Control of minimum direct gap in KLaSn2O6 (P4/mmm) by shear strain between [110] and [001]

At which shear strain between [110] and [001] does the minimum direct gap of KLaSn2O6 (P4/mmm) reach 1.999 eV, within 0.006 eV? This is answered by calculations with PBEsol in VASP. Runs can be carried out at 0, +2.25, +4.5 and +6.75 %, and at no other setting.

Starting at 0 %, the calculation gives 2.014 eV.

An extreme setting was used first, and the value it produced is above the target. Because no setting lies further out, the search proceeds inward to +4.5 %, which gives 1.956 eV.

Between 0 % and +4.5 % the value passes the target. The next run, at +2.25 %, yields 1.999 eV.

This meets the target of 1.999 eV within the tolerance. The search is complete.